Let us ask at what pressure the mean nearest-neighbour distance of TiSnPb2O6 (P4mm) equals 2.061 Å, allowing a tolerance of 0.001 Å. The answer comes from calculations with PBEsol, made in VASP. Only a discrete set of settings can be examined here, namely 0, 3, 6 and 12 GPa.

The search starts at 0 GPa, where the calculation gives 2.080 Å. It helps here to recall that pressure usually brings the atoms closer together. The value obtained so far is too high, so the next run uses 3 GPa, on the side this indicates, and yields 2.076 Å. A linear estimate from the last two runs places the target near 14.3 GPa. We take the nearest available setting, 12 GPa, and obtain 2.061 Å. This lies within the tolerance of the target, so the search ends after three runs.